## Density of HfSn3O8 (I-42m) tuned by pressure

Aim of this series: the pressure giving HfSn3O8 (I-42m) a density of 8.19 g/cm³ within 0.02 g/cm³, found from runs with r2SCAN in VASP. The runs were limited to 0, 2.5, 5, 7.5 and 10 GPa. No other settings were possible.

The series began at 0 GPa, with a result of 8.08 g/cm³.

The value so far was too low. Since pressure raises the density, the next run used 2.5 GPa, on the side this pointed to, and gave 8.19 g/cm³. This result was close enough to the target of 8.19 g/cm³, within the tolerance, and the search was finished.